Which biaxial strain in the (100) plane brings the density of MnFe2Ni5Pd4 (Pmm2) to 9.992 g/cm³ within 0.010 g/cm³? PBEsol runs in VASP decide it. Choice of setting is restricted to -1.2, 0, +1.2 and +2.4 %.

Run 1, at -1.2 %, gives 10.093 g/cm³. Because stretching a crystal usually lowers its density and the current value is too high, 0 % is tried next. It gives 9.988 g/cm³. That meets the target of 9.992 g/cm³ within tolerance after two runs. Search complete.